# Adjusting the biaxial strain in the (110) plane to obtain a chosen mean nearest-neighbour distance for GaSb (zinc blende)

At which biaxial strain in the (110) plane does the mean nearest-neighbour distance of GaSb (zinc blende) come to 2.6716 Å, within 0.0010 Å? This question is answered here with PBE+D3 calculations in VASP. Only the settings -0.75, 0, +0.75 and +1.5 % were available for the runs.

Starting at +1.5 %, the calculation returns 2.6825 Å.

Physics gives a clear hint here: stretching a crystal usually moves its atoms apart. With the value too high, the next setting to try was 0 %, and it produced 2.6714 Å.

As this falls within the allowed deviation from 2.6716 Å, the search stopped here, having taken two runs in total.